## Searching among crystals of space group P-3m1 for a given mean nearest-neighbour distance

One at a time, candidates from 9 crystals of space group P-3m1 are calculated with LDA in GPAW 26.7.0, until one shows a mean nearest-neighbour distance of 2.76 Å within 0.03 Å.

Below, each candidate is listed with its mean atomic mass, which is known beforehand.

| candidate | mean atomic mass (u) |
|---|---|
| CuAg5Sn6 | 109.6 |
| SiGe3 | 61.5 |
| SrMg2Sb2 | 76.0 |
| SrCd2As2 | 92.5 |
| NiRh2 | 88.2 |
| ZrSnO4 | 45.7 |
| Ti5TaSi2C4 | 43.7 |
| Pb3SeS2 | 127.4 |
| CaMg2As2 | 47.7 |

Among crystals of space group P-3m1, a higher mean atomic mass has mostly gone with a larger mean nearest-neighbour distance in earlier results, and the search uses this as a guide. Starting with Ti5TaSi2C4, the mean nearest-neighbour distance comes out at 2.19 Å. That is too low, so a crystal with a higher mean atomic mass comes next: SrCd2As2, whose mean atomic mass is 92.5 u. It gives 2.76 Å. With this result the target is met, and the search among the crystals is complete.